Searching crystals of four elements for a crystal with the band gap I need

The search covers 11 crystals of four elements, looking for a band gap of 4.03 eV within 0.20 eV, and each candidate is calculated individually with LDA in CP2K 2026.2. The crystal structures were relaxed beforehand with r2SCAN. The mean atomic mass, known beforehand for all candidates, is given in the table below.

| candidate | structure | mean atomic mass (u) |
|---|---|---|
| Y2InCu3O6 | C2/m | 48 |
| Ag2Sb2TeSe3 | I4/mmm | 103 |
| Ca3Ag3AsP2 | P-62m | 65 |
| LaYAl2O6 | Imm2 | 38 |
| ScAlMgO4 | R3m | 23 |
| La2TiGeO7 | Cmc2_1 | 46 |
| Mg4ScAlO7 | P6_3/mmc | 22 |
| CsCdAs3O6 | R3 | 51 |
| Al4GaB3Sb8 | Cm | 74 |
| YTi2S4I | P4/mmm | 55 |
| Ga2In2AsN3 | P3m1 | 61 |

Earlier results for crystals of four elements show that those with a higher mean atomic mass mostly have a smaller band gap, which helps guide the choice of the next candidate. The first candidate is Ga2In2AsN3, and its band gap comes out at 0.00 eV. Being too low, this calls for a candidate with a mean atomic mass that is lower. ScAlMgO4, at 23 u, gives 4.25 eV. The result is too high, so a crystal whose mean atomic mass is higher comes next. That is LaYAl2O6 (38 u), which gives 3.98 eV. That matches the target of 4.03 eV, and the search ends after three runs.